# Finding the biaxial strain in the (0001) plane that gives Al2Ga3InAs6 (P31m) a chosen band gap

We want to find the biaxial strain in the (0001) plane at which Al2Ga3InAs6 (P31m) has a band gap of 0.38 eV, give or take 0.01 eV. To get there we run PBE+D3(BJ) calculations in CP2K 2026.2. The geometry of each crystal comes from an earlier relaxation with PBEsol. The list of possible settings is short: -0.8, 0, +0.8 and +1.6 %. Nothing outside that list can be run.

Starting at 0 %, we get 0.46 eV. The result is too high, and we need a second point to know which way to move. At −0.8 % we get 0.53 eV. A straight line through the two most recent points crosses the target at about +0.91 %. Running at the nearest setting, +0.8 %, gives 0.38 eV. That is within the tolerance, and the search stops after three runs.

For reference, the table collects all of those runs in sequence.

```
strain (%)  band gap (eV)
0                    0.46
−0.8                 0.53
0.8                  0.38
```